Objective: one of 11 films that contain phosphorus with an electron affinity of 4.4 eV, to within 0.1 eV. Method: r2SCAN in the unnamed code, one candidate per run. Earlier calculations give the band gap of each candidate:

| candidate | crystal structure | film | band gap (eV) |
|---|---|---|---|
| BeCdSn2P4(100) | I-4 | 8.5 Å | 1.073 |
| InBPN(11-20) | P3m1 | 6.8 Å | 0.796 |
| MgZn2P2(11-20) | P-3m1 | 5.9 Å | 0.935 |
| Sc2BiP(11-20) | P6_3/mmc | 3.8 Å | 0.892 |
| AlGa4P5(100) | Imm2 | 3.9 Å | 2.307 |
| Ga2InAsP2(010) | Imm2 | 12.0 Å | 0.918 |
| Ca2PN3(001) | Cmce | 11.2 Å | 2.928 |
| OsP2(010) | Pnnm | 11.8 Å | 0.725 |
| Ga5As2P3(11-20) | R3m | 7.9 Å | 1.412 |
| AlGa2SbP2(010) | – | 12 Å, Sb at the surface | 0.490 |
| Ga3As2P(100) | I-4m2 | 8.0 Å | 1.327 |

Among films that contain phosphorus, previous calculations indicate that those with a larger band gap mostly have a smaller electron affinity, which is used to select the next candidate. The first calculation, for OsP2(010), yields 4.8 eV. The next candidate, BeCdSn2P4(100), has a larger band gap of 1.073 eV, chosen because the last result was too high. Its result is 3.9 eV. Linear estimate: band gap of about 0.880 eV. Among the remaining candidates, Sc2BiP(11-20) (0.892 eV) is nearest and yields 4.7 eV. Assuming a straight line through the last two results, the target lies at a band gap of about 0.960 eV. MgZn2P2(11-20) (0.935 eV) is closest and yields 4.2 eV. The result is too low. Next is a crystal with a smaller band gap: Ga2InAsP2(010), with 0.918 eV. It gives 4.4 eV. Ga2InAsP2(010) meets the target with 4.4 eV (target 4.4 eV), after five runs.